In this exercise we ask at which strain along [100] under uniaxial stress the volume per atom of Si2GeO6 (C222) reaches 14.942 Å³, within 0.007 Å³. We answer it with rigid-ion Morse calculations in LAMMPS. The available settings are limited to -1, 0, +1 and +2 %.

Run one is at 0 % and yields 14.889 Å³.

So far the result is too low. Here it helps that stretching a crystal usually gives it more volume. Following that, we move to +1 %, which gives 14.938 Å³.

That is within the tolerance of the target, so no further runs are needed.